We searched for the strain along [001] under uniaxial stress that brought the uniaxial stress of CoIrSiGe (P2_1) to -2.27 GPa, to within 0.20 GPa, using PBEsol calculations in VASP. Only a fixed set of settings was available for the simulations: -2, -1, +1 and +2 %.

The first run, at -1 %, gave -1.02 GPa. With the current value too high, the search drew on a basic fact: more stretching needs more tensile stress. Following it, the next run was made at -2 % and gave -2.27 GPa. That settled it. The result lay within the tolerance, and two runs had been enough.